This search determines the biaxial strain in the (0001) plane that brings the band gap of ZrHf2SeS5 (P3m1) to 1.21 eV, within 0.04 eV. Calculations use GLLB-SC and are performed in GPAW. Atomic positions and cell parameters were taken from a preceding r2SCAN+D3(BJ) relaxation. Runs are available only at the following settings: -1.5, -0.75, 0, +0.75 and +1.5 %.

At 0 %, the calculated value is 1.33 eV. This is above the target. One run does not show in which direction to move, so a second run is made at -0.75 %. It gives 1.15 eV. Result of the search: no suitable setting. The target value 1.21 eV lies between the results for the neighbouring settings -0.75 % and 0 %. Of these, -0.75 % is closer, at 1.15 eV. Interpolating linearly between them places the target near -0.50 %.